Here are 13 crystals that contain zinc. We want one whose minimum direct gap comes to 2.46 eV, within 0.10 eV. Candidates are calculated one after another with LDA in SIESTA. The atomic positions and cells come from an earlier relaxation with PBEsol.

Each candidate comes with a known mean atomic mass:

| candidate | mean atomic mass (u) |
|---|---|
| Zn4TeSe2S (P3m1) | 72.39 |
| ZnSnO2 (R3m) | 54.02 |
| MgZn2S3 (P3m1) | 41.87 |
| ZnHgS2 (P3m1) | 82.52 |
| HfZn2SnO6 (P2_1/c) | 52.40 |
| NaZnP (P4/nmm) | 39.78 |
| Mg2ZnO3 (P-3m1) | 27.00 |
| ZnHg2Te3 (C2) | 141.56 |
| Zn4CdTe5 (R3m) | 101.19 |
| MgZnO2 (I4_1/amd) | 30.42 |
| HfZn2SnO6 (R3) | 52.40 |
| ZnSiN2 (R-3m) | 30.37 |
| TiZnO3 (R-3) | 32.25 |

Earlier results for crystals that contain zinc show a pattern. Those with a higher mean atomic mass mostly have a smaller minimum direct gap. That helps steer the search.

We start with MgZnO2. The calculation gives 3.14 eV. This is above the target. A candidate with a higher mean atomic mass should help, and HfZn2SnO6 (P2_1/c) has one, at 52.40 u. Its result is 2.45 eV. That makes this crystal the answer. It took two runs to find it.